A search of crystals of three elements for a given maximum zone-centre phonon frequency without LO shift

The target is a maximum zone-centre phonon frequency without LO shift of 251.57 cm⁻¹, within 20.00 cm⁻¹, among 11 crystals of three elements. Calculations with SevenNet-l3i5 in SevenNet were done for one candidate at a time.

For each candidate, the known mean atomic mass is shown in the table below.

| candidate | mean atomic mass (u) |
|---|---|
| HfFe2W (P4/mmm) | 118.50 |
| SiGe3C2 (P6_3/mmc) | 45.00 |
| NbAl4Mo (F222) | 49.46 |
| Na3AsTe4 (P-42_1c) | 81.79 |
| YTaO4 (I-4m2) | 55.64 |
| ScAlO3 (R3c) | 23.99 |
| Co2AgIr (Pmmm) | 104.49 |
| CoNi3Ge8 (P4/mmm) | 68.00 |
| HfVO4 (P-4m2) | 48.90 |
| InCuSe2 (R-3m) | 84.08 |
| LiAg2As (Heusler) | 74.40 |

Previous results indicate that, for crystals of three elements, those with a higher mean atomic mass tend to have a lower maximum zone-centre phonon frequency without LO shift. I used this to select the candidates.

I began with InCuSe2, which gives 149.92 cm⁻¹. The result falls short of the target, so CoNi3Ge8 was chosen for its lower mean atomic mass (68.00 u). It gives 239.96 cm⁻¹. The result is within the tolerance of the target, which means this is the crystal being looked for. The search took two runs.